At what biaxial strain in the (001) plane does the Fermi velocity of ZrNbN2 (P4/mmm) come to 8.96 ×10⁵ m/s, within 0.03 ×10⁵ m/s? This is settled by calculations with PBEsol in VASP. Runs could be performed at -4.5, -3, -1.5 and 0 % and at no other settings.

The initial run at 0 % yields 8.81 ×10⁵ m/s. The value from the first run, made at an extreme setting, lies below the target. With the search thus confined to one side, -3 % follows and gives 9.21 ×10⁵ m/s.

A linear estimate from the last two runs puts the target near -1.1 %. The closest setting available is -1.5 %, which gives 8.96 ×10⁵ m/s. This is close enough to the target, and three runs suffice.